Locating a crystal with a given cohesive energy among crystals that contain sulfur

Among 14 crystals that contain sulfur, the one with a cohesive energy of 3.832 eV/atom, within 0.060 eV/atom, is sought. The cohesive energy is calculated for one candidate at a time, with PBEsol in VASP. Relaxation of the structures was done beforehand, with HSE06.

The candidates are listed below, with their known mean atomic mass.

```
candidate    structure  mean atomic mass (u)
CaCu2S2          P-3m1                  46.3
AlAuS2            P3m1                  72.0
AgCSN              R3m                  41.5
AlAgS2            P3m1                  49.7
MgS        zinc blende                  28.2
MgCdS2           P-4m2                  50.2
AgBS2            I-42d                  45.7
CdS        zinc blende                  72.2
CdS          rock salt                  72.2
GaCuS2            R-3m                  49.3
GaCdAsS            R3m                  72.3
AgGaS2            P3m1                  60.4
LiAgB2S4           I-4                  33.1
MgS           wurtzite                  28.2
```

Among crystals that contain sulfur, a higher mean atomic mass has mostly been found together with a lower cohesive energy. The choice of candidates is guided by this. The search begins with MgS (zinc blende). It gives 3.950 eV/atom. The result is too high. A higher mean atomic mass is therefore sought. LiAgB2S4 is chosen (33.1 u), and it gives 4.514 eV/atom. For LiAgB2S4, the value moved the wrong way. The mean atomic mass is therefore not the only factor. The search goes on. To bring the value down, the next choice has a higher mean atomic mass: MgCdS2, at 50.2 u, giving 3.430 eV/atom. The last two results are joined by a straight line. It meets the target near a mean atomic mass of 43.9 u. So AgBS2 is taken, at 45.7 u, and gives 4.402 eV/atom. By a linear estimate, a mean atomic mass of about 48.3 u is needed. The closest remaining candidate is GaCuS2 (49.3 u). The result is 3.848 eV/atom. This crystal is accordingly the one looked for, and no further crystals are examined.